A Fermi velocity of 7.0 ×10⁵ m/s, within 0.1 ×10⁵ m/s, was sought among 8 crystals of space group P-3m1 that contain nitrogen by calculating one candidate at a time with PBE+SOC in FLEUR. The crystal structures had previously been relaxed with PBE. Known values of mean atomic mass for the candidates are given in the table.

\begin{tabular}{lr}
\hline
candidate & mean atomic mass (u) \\
\hline
WMoN2 & 76.95 \\
TiMoN2 & 42.96 \\
ZrMoN2 & 53.80 \\
HfMoN2 & 75.61 \\
TaMoN2 & 76.23 \\
RuMoN2 & 56.26 \\
NbMoN2 & 54.22 \\
VMoN2 & 43.73 \\
\hline
\end{tabular}

For crystals of space group P-3m1 that contain nitrogen, earlier results indicate that the Fermi velocity is mostly higher where the mean atomic mass is higher. This was taken into account when the candidates were chosen.

1. A value of 3.6 ×10⁵ m/s was obtained for the first candidate, HfMoN2.
2. As the value fell short of the target, WMoN2, whose mean atomic mass is higher at 76.95 u, was calculated next and gave 7.0 ×10⁵ m/s.

With this, the sought crystal was found after two runs in total.